Among 12 crystals that contain zinc, one with an effective electron mass of 0.05 mₑ to within 0.01 mₑ was sought. Candidates were calculated one at a time with LDA in Quantum ESPRESSO. For every crystal, the structure entering these calculations had first been relaxed with PBEsol.

The minimum direct gap of each candidate, known from earlier calculations, is listed in the following table.

| candidate | structure | minimum direct gap (eV) |
|---|---|---|
| Zn6BeHgS8 | P3m1 | 1.086 |
| ZnCd3Se4 | P-43m | 0.445 |
| Sr2ZnN2 | I4/mmm | 0.778 |
| ZnCd3Te4 | P-43m | 0.604 |
| MgZn2Cd3S6 | P3m1 | 1.216 |
| SrZnF4 | P4/mmm | 4.015 |
| Zn4SeS3 | Pm | 1.637 |
| MgZnTl2H6 | Fm-3m | 0.662 |
| Zn4Te3Se | Pm | 0.687 |
| Zn2SeS | P-4m2 | 1.417 |
| Zn3Be2Se4S | I-4m2 | 1.790 |
| ZnCd3S4 | P-43m | 1.041 |

Since, for crystals that contain zinc, a larger minimum direct gap has mostly been found together with a larger effective electron mass, this trend served as a guide for the choice.

The search opens with Zn4SeS3, whose effective electron mass comes out at 0.15 mₑ. As the value is above the target, Sr2ZnN2 is chosen next for its smaller minimum direct gap of 0.778 eV, and it gives 0.33 mₑ. Contrary to the rule of thumb, the value for Sr2ZnN2 lies further from the target, which indicates that the minimum direct gap alone does not decide the outcome. As the value is above the target, ZnCd3Se4 is chosen next for its smaller minimum direct gap of 0.445 eV, and it gives 0.04 mₑ. Hence this crystal is the one being looked for, and no further candidates need to be examined.